Among 8 films that contain mercury, the search looks for an ionisation energy of 5.291 eV, within 0.040 eV. Each candidate receives its own calculation with PBE in CP2K. Before these calculations, a relaxation with PBEsol fixed the crystal structures. Each candidate already has a calculated band gap from earlier work, listed here:

| candidate | crystal structure | film | band gap (eV) |
|---|---|---|---|
| HgS(110) | zinc blende | 4.2 Å | 1.3 |
| Cd5HgTe3Se3(010) | Cm | 13.4 Å | 0.9 |
| MnHgSeS(11-20) | P3m1 | 8.3 Å | 0.4 |
| ZnHgS2(11-20) | P3m1 | 7.9 Å | 1.6 |
| Hg2SeS(010) | Cm | 4.3 Å | 1.5 |
| K4HgP2(11-20) | R-3m | 8.4 Å | 0.4 |
| MgZn3Hg2O6(100) | C2 | 15.2 Å | 0.5 |
| Zn3CdHgS5(11-20) | R3m | 7.8 Å | 1.8 |

The search relies on a trend from earlier results for films that contain mercury: where the band gap is larger, the ionisation energy is mostly higher as well. Starting with Zn3CdHgS5(11-20), the search obtains 5.981 eV. Too high. A candidate with a smaller band gap follows, namely HgS(110) at 1.3 eV, and yields 5.529 eV. The last two results, joined by a straight line, point to a band gap of about 1.0 eV. Cd5HgTe3Se3(010) (0.9 eV) lies nearest and gives 5.279 eV. The crystal therefore fits the target, which ends the search.